# Data for crystals that contain nitrogen: locating a given effective electron mass

Among 10 crystals that contain nitrogen, one with an effective electron mass of 0.12 mₑ is wanted, to within 0.02 mₑ. The effective electron mass is obtained for each candidate in turn with RPBE, using SIESTA. Before these calculations, the crystal structures were relaxed with PBE.

For each candidate, the band gap is already known from previous calculations and is tabulated below.

| candidate | structure | band gap (eV) |
|---|---|---|
| Al2B2PN3 | Cm | 1.76 |
| Al2Ga5N7 | R-3m | 1.09 |
| SiGe2Sn3N8 | Pm | 0.96 |
| Sc2Al3BN6 | P3m1 | 2.28 |
| Sc3InN4 | P-6m2 | 1.29 |
| Ga3InN4 | P3m1 | 0.72 |
| Al3Ga2BN6 | P3m1 | 3.00 |
| YAl2In2N5 | Cm | 1.33 |
| Al4Ga4As5PN2 | Cm | 0.52 |
| Al3GaIn2N6 | P31m | 1.57 |

The choice is guided by earlier results for crystals that contain nitrogen: within that group, those with a larger band gap mostly show a larger effective electron mass.

First, SiGe2Sn3N8 is calculated, giving an effective electron mass of 0.20 mₑ. The result is above the target, which points to a crystal with a smaller band gap. Ga3InN4, whose band gap is 0.72 eV, gives 0.11 mₑ. This crystal matches the target within the tolerance and is the one sought.